Task: tune the pressure until AlNi (CsCl type) has a density of 6.44 g/cm³, within 0.02 g/cm³. All runs are SCAN in GPAW. The available settings are limited to 0, 2.5, 5 and 10 GPa, and the answer must be sought among these.

Starting point 0 GPa, result 6.13 g/cm³. With the value too low and knowing that pressure raises the density, we step over to 5 GPa. That run gives 6.29 g/cm³. From a straight line through the two latest results, the target should be near 9.7 GPa. At 10 GPa, the closest option, the result is 6.44 g/cm³. Close enough to 6.44 g/cm³, so we're done.